Using UPET with PET-MAD-S 1.6, the search determines the biaxial strain in the (100) plane at which the mean nearest-neighbour distance of Zr6HfCN6 (Cm) equals 2.2728 Å, within a tolerance of 0.0010 Å. No runs can be made between the listed settings, which are -1.5, -0.75, 0, +0.75 and +1.5 %.

Starting at +1.5 %, the workflow obtains 2.2794 Å.

It is known that stretching a crystal usually moves its atoms apart. With the value so far too high, the workflow continues on the side this indicates and calculates +0.75 %, which yields 2.2793 Å.

The direction of the last step was right but its size was too small, so 0 % is tried next and gives 2.2758 Å.

A linear estimate based on the last two runs gives about −0.64 %, and the run at the nearest available setting, −0.75 %, results in 2.2697 Å.

The search ends without a setting that satisfies the tolerance. Its best result comes from 0 %, at 2.2758 Å. Since the target of 2.2728 Å falls between the values for the adjacent settings −0.75 % and 0 %, a linear estimate between them puts the matching setting near −0.37 %.